I look for the share of Al replaced by Li at which the density of states near the Fermi level of CaAl2 (cubic Laves) comes to 0.718 states/eV per atom, within 0.010 states/eV per atom, using PBEsol in SIESTA. I can give results for 0, 25, 62.5, 87.5 and 100 % only, since these are the settings at which runs are possible.

I start at 62.5 %, which gives 0.591 states/eV per atom.
As the value is too low and one run leaves the direction open, my second run is at 25 %, with 0.548 states/eV per atom.
I turn to the other side with 100 %, as the last step went the wrong way. This gives 0.762 states/eV per atom.
The last two runs, joined by a straight line, point to about 85 %. I take 87.5 % as the nearest setting and obtain 0.717 states/eV per atom.
With this, the search is done. The result is within the tolerance, and it took four runs.